Among 12 crystals that contain antimony, I looked for a maximum zone-centre phonon frequency without LO shift of 124.6 cm⁻¹ to within 20.0 cm⁻¹, calculating one candidate at a time with PET-OMat-S in UPET 0.3.1. Before choosing, it helps to look at the mean nearest-neighbour distance of the candidates, which earlier calculations have already supplied. The table below gathers them.

| candidate | mean nearest-neighbour distance (Å) |
|---|---|
| CdSnSb2 (P3m1) | 2.85 |
| GaInSbN (Pmm2) | 2.24 |
| GaIn2SbAs2 (I-4m2) | 2.65 |
| Al3Sb (I4/mmm) | 2.90 |
| La2BeSb2S (P-6m2) | 2.72 |
| Au3Sn2Sb2 (Cm) | 2.86 |
| TiCrSb2 (P-3m1) | 2.75 |
| LuMn2Sb2 (P-3m1) | 2.78 |
| TlSbTe2 (R-3m) | 3.20 |
| Al5Bi2Sb3 (R3m) | 2.72 |
| GaIn2Sb3 (P3m1) | 2.78 |
| TaBiSb2O10 (Amm2) | 1.93 |

To pick the next candidate, I leaned on a pattern seen in earlier results for crystals that contain antimony: where the mean nearest-neighbour distance is larger, the maximum zone-centre phonon frequency without LO shift is mostly lower.

I began with Al5Bi2Sb3 and got 309.4 cm⁻¹. The value is too high, so the next candidate has a larger mean nearest-neighbour distance: Al3Sb, at 2.90 Å, giving 208.9 cm⁻¹. By a straight line through the last two points, the target should lie at a mean nearest-neighbour distance near 3.05 Å. I chose TlSbTe2 (3.20 Å) and got 130.2 cm⁻¹. With this, the search is over: this crystal is the one I was after.